# Finding the share of I replaced by Br that gives SnPI (Cm) a desired effective electron mass

To find out which share of I replaced by Br gives SnPI (Cm) an effective electron mass of 0.338 mₑ, within 0.006 mₑ, we carry out a series of PBEsol calculations in the unnamed code. Calculations are available only at the following settings: 25, 50, 75 and 100 %.

At 75 %, the first run gives 0.326 mₑ. The value is too low, and the direction to move is not yet known, so a second run follows at 25 %. It yields 0.445 mₑ. The target lies between the results at 25 % and 75 %, so we try 50 %, which lies between them. It gives 0.342 mₑ. This is within the tolerance, so the search ends here after three runs.